We search 12 crystals that contain strontium for a mean nearest-neighbour distance of 2.700 Å, allowing 0.030 Å. The candidates are calculated one after another with r2SCAN, using the unnamed code. For all candidates, the mean atomic mass is known in advance:

| candidate | mean atomic mass (u) |
|---|---|
| SrHfO3 (P6_3/mmc) | 62.82 |
| SrCaCd4As4 (C2/m) | 87.70 |
| KSrHf2O6 (P4/mmm) | 57.97 |
| Sr2MgBiO6 (Fm-3m) | 50.45 |
| Ba2SrZr3O9 (Pmm2) | 52.00 |
| SrSnSe3 (P6_3mc) | 88.65 |
| SrTi2PbO6 (Pmm2) | 48.65 |
| SrCaCd4P4 (C2/m) | 70.12 |
| BaSrSi4 (C222_1) | 56.22 |
| Sr2CdWO6 (Imm2) | 56.75 |
| Sr3Zr2RuO9 (P4/mmm) | 46.02 |
| BaSr3Zr2Sn2O12 (I4mm) | 50.60 |

For crystals that contain strontium, earlier results show that mean atomic mass and mean nearest-neighbour distance mostly rise together: a higher mean atomic mass usually means a larger mean nearest-neighbour distance. The choice follows from this.

First, Ba2SrZr3O9 is calculated. The result is 2.248 Å. To bring the value up, we pick a crystal whose mean atomic mass is higher: SrCaCd4P4, at 70.12 u. The result is 2.708 Å. Since this result lies within the tolerance, this crystal is the one sought.